## Searching crystals of space group I-4m2 for one with the wanted minimum direct gap

Among 11 crystals of space group I-4m2, the aim was to find one whose minimum direct gap is 1.347 eV, give or take 0.100 eV. Each candidate was calculated in turn with r2SCAN, using GPAW 26.7.0. Bear in mind that the structures were relaxed with a different method, PBEsol, before these runs.

For guidance, the table below gives the known mean atomic mass of each candidate.

```
candidate    mean atomic mass (u)
In3SbP2                        88
Sc2GeTe2Se2                    82
Al2InP3                        44
BaLiGaP2                       55
HfTiO4                         48
Ga3SbAs2                       80
Ga2InSb3                      103
Al2GaSbAs2                     66
Al2BN3                         18
ZnCd2Te3                      112
TaAlO4                         45
```

Earlier results for crystals of space group I-4m2 show that those with a higher mean atomic mass mostly have a smaller minimum direct gap, and I used that to guide the choice.

HfTiO4 was calculated first and gave a minimum direct gap of 2.965 eV.

With the result too high, I turned to Sc2GeTe2Se2, which has a higher mean atomic mass (82 u), and obtained 0.524 eV.

A linear estimate from the last two points suggests a mean atomic mass of roughly 71 u. The closest remaining candidate is Al2GaSbAs2 at 66 u, which gave 1.432 eV.

This crystal fits the target, so no further candidates needed checking.